Which of the films with (100) faces has the wanted minimum direct gap

This search goes through 9 films with (100) faces to find a minimum direct gap of 1.379 eV, within 0.200 eV. We calculate the minimum direct gap with PBE in VASP for one crystal at a time.

For each candidate, the mean nearest-neighbour distance is already known from earlier calculations:

```
candidate       crystal structure    film  mean nearest-neighbour distance (Å)
HfO2(100)                  Pca2_1   7.9 Å                                 2.00
CsClO3(100)                Pmn2_1  16.4 Å                                 1.85
GaIn2Sb3(100)               I-4m2   4.6 Å                                 2.75
AlGa4P5(100)                  I-4   8.7 Å                                 2.38
MgF2(100)                  rutile   4.7 Å                                 1.93
AlGa4Sb5(100)                Imm2   8.8 Å                                 2.68
AgInTe2(100)              P-42_1m  11.0 Å                                 2.75
CuAgAs2S2(100)             Pmn2_1   3.9 Å                                 2.27
CsLiTeO4(100)                 I-4   6.0 Å                                 1.98
```

To choose among the candidates, the search uses what earlier results show for films with (100) faces, namely that a larger mean nearest-neighbour distance mostly comes with a smaller minimum direct gap.

The first candidate, GaIn2Sb3(100), gives 0.746 eV. The result lies below the target. We therefore turn to AlGa4Sb5(100), whose mean nearest-neighbour distance of 2.68 Å is smaller, and obtain 0.719 eV. AlGa4Sb5(100) does not follow the rule of thumb: its result lies further from the target, so more than the mean nearest-neighbour distance matters. Since the value is too low, we choose AlGa4P5(100), with a smaller mean nearest-neighbour distance of 2.38 Å. The calculation gives 1.342 eV. So the search ends here, with the crystal it looks for.